Searching crystals of two elements for a target volume per atom

The target is a volume per atom of 13.8 Å³, with a tolerance of 0.6 Å³. There are 13 crystals of two elements to choose from. Each volume per atom comes from a PBEsol calculation in VASP. Below is the mean atomic mass of each candidate, known before the search.

| candidate | structure | mean atomic mass (u) |
|---|---|---|
| Zr2Rh | I4/mcm | 95.1 |
| Al6Si | C2/m | 27.1 |
| InPd | R-3m | 110.6 |
| Cs2O | antifluorite | 93.9 |
| CrPb2 | P6_422 | 155.5 |
| FeNi2 | Cmcm | 57.7 |
| HfZn3 | P6_3/mmc | 93.7 |
| Ti3Pt | Pm-3n | 84.7 |
| TiO2 | Pbcn | 26.6 |
| VCr2 | cubic Laves | 51.6 |
| InAg3 | Cm | 109.6 |
| TaC | WC type | 96.5 |
| NbW6 | Fmmm | 170.8 |

The choice of candidate relies on earlier results for crystals of two elements. In those results, the volume per atom is mostly larger where the mean atomic mass is higher. First, CrPb2 is calculated. It gives 24.5 Å³. The value is too high. The next crystal, FeNi2, has a lower mean atomic mass of 57.7 u. The result is 10.6 Å³. The linear estimate for the mean atomic mass is about 80.2 u. Of the remaining crystals, Ti3Pt is closest, at 84.7 u. The value is 15.4 Å³. Result: none found. The mean atomic mass sought lies between 57.7 u and 84.7 u, judging by the search rule and the data gathered. Every candidate inside that window has already been tried. The best result belongs to Ti3Pt, at 15.4 Å³.